## Which biaxial strain in the (111) plane gives the wanted density of states near the Fermi level for Mn3Ge (Cu3Au type)

I looked for the biaxial strain in the (111) plane at which Mn3Ge (Cu3Au type) has a density of states near the Fermi level of 1.165 states/eV per atom, within 0.006 states/eV per atom. The runs used WC in FLEUR MaX-R8.1. The structures were relaxed with r2SCAN before these calculations. We can only run it at -0.8, 0, +0.8 and +1.6 %.

The starting point was 0 %, which gave 1.182 states/eV per atom. The value was too high. With one point I didn't know the direction, so I tried +1.6 %. That gave 1.150 states/eV per atom. Drawing a straight line through the last two points gives about +0.85 %. The closest I could run was +0.8 %, which gave 1.154 states/eV per atom. I could not reach 1.165 states/eV per atom. The neighbouring settings 0 % and +0.8 % bracket it, but both results are outside the tolerance. +0.8 % is closest, with 1.154 states/eV per atom. A straight line between them crosses the target near +0.49 %.